Calculations with PBEsol in VASP were run on 13 crystals of three elements, one at a time, to find one whose mean nearest-neighbour distance reached 2.60 Å within 0.04 Å.

The table gives the known mean atomic mass of every candidate.

```
candidate  structure  mean atomic mass (u)
ZnGeH6           R-3                 18.01
Ni3Si5Bi        P3m1                 58.39
MnMoN2         P-6m2                 44.73
YMgIr           Imma                101.81
In2WB2          Imm2                 87.02
In2CdSe4        Ama2                 93.99
Ca3FeN3       P6_3/m                 31.16
Tl6I3N         Fm-3m                162.10
ZrSiO4         P-6m2                 30.55
LiInO2        P4/mmm                 38.44
Co3Pd3Sb2       P4mm                 92.45
Hf2Ru3N5      I4/mmm                 73.02
Si3Ge9Sn4       P3m1                 75.80
```

The next candidate was chosen using earlier results for crystals of three elements, in which a higher mean atomic mass mostly came with a larger mean nearest-neighbour distance.

Run 1 was on Ca3FeN3. The mean nearest-neighbour distance came to 2.05 Å. Since the value was too low, the next candidate needed a higher mean atomic mass. In2WB2, at 87.02 u, was run and gave 2.10 Å. Below target, so the search went to Tl6I3N, whose mean atomic mass of 162.10 u is higher. Result: 2.92 Å. Result too high. Moved to a lower mean atomic mass with YMgIr (101.81 u): 2.74 Å. Too high, so a crystal with a lower mean atomic mass was taken next: Co3Pd3Sb2 (mean atomic mass 92.45 u). It gave 2.62 Å. That matched the target of 2.60 Å within the tolerance, and the search among crystals stopped here.